# The maximum zone-centre phonon frequency without LO shift of crystals that contain iridium and a search for a chosen value

In this part I wanted to find out which of 10 crystals that contain iridium has a maximum zone-centre phonon frequency without LO shift of 105 cm⁻¹, within 20 cm⁻¹. I calculated the maximum zone-centre phonon frequency without LO shift for one candidate at a time with SevenNet-0 in SevenNet.

I started from the known mean atomic mass of the candidates, listed below.

| candidate | structure | mean atomic mass (u) |
|---|---|---|
| TaIr3 | Cu3Au type | 189 |
| Co3NiIr2 | C2/m | 103 |
| CuIr2 | I4/mcm | 149 |
| Cd8Ni3Ir3 | C2/m | 118 |
| PtIrO4 | P-42_1m | 75 |
| TiIr | CsCl type | 120 |
| Y3Ga2Ir2Sb2 | C2/m | 115 |
| TiIrRu2O8 | Pmmm | 48 |
| Ni2PtIrSi4 | Pm | 77 |
| Co3IrSiGe | Pm | 78 |

My choice was guided by a trend in earlier results for crystals that contain iridium: those with a higher mean atomic mass mostly have a lower maximum zone-centre phonon frequency without LO shift.

1. I started with TiIr, which gave 140 cm⁻¹.
2. Since the result was above the target, I moved to a higher mean atomic mass and tried CuIr2 (149 u), which gave 347 cm⁻¹.
3. For CuIr2, the value went in the wrong direction, which shows that the mean atomic mass alone does not decide the result. I kept on with the search. Because the result was too high, I looked for a higher mean atomic mass and chose TaIr3 at 189 u. I got 107 cm⁻¹.

I took this crystal as the answer, having made three runs.